**Mean nearest-neighbour distance across crystals of space group R32: finding a suitable candidate**

Target: a mean nearest-neighbour distance of 2.102 Å, within 0.020 Å. Candidates: 12 crystals of space group R32. Method: MACE-MPA-0+D3(BJ) in MACE, one crystal per run. The candidates and their known mean atomic mass are listed below.

```
candidate	mean atomic mass (u)
CaHfAl2O6	36.9
ScAlO3	24.0
AlGaS3	38.6
HfAl2PbO6	53.6
ScInO3	41.6
YSc3B4O12	23.0
Y2SnPbO6	60.0
BaZrAl2O6	37.9
BaHfAl2O6	46.6
SiO2	20.0
Al5BN6	19.1
BaTiAl2O6	33.5
```

For crystals of space group R32, previous results indicate that the mean nearest-neighbour distance mostly rises with the mean atomic mass: a higher mean atomic mass tends to mean a larger mean nearest-neighbour distance. The choice of candidate follows this trend.

We start with BaHfAl2O6. It gives 2.005 Å. Since the value is too low, the next choice is HfAl2PbO6, whose mean atomic mass of 53.6 u is higher. It yields 1.983 Å. The rule of thumb failed for HfAl2PbO6, whose result moved away from the target. Mean atomic mass is only part of the picture, and the search goes on. To bring the value up toward the target, we try a higher mean atomic mass. Y2SnPbO6, at 60.0 u, gives 2.116 Å. That result is within the tolerance, so this crystal is the one sought.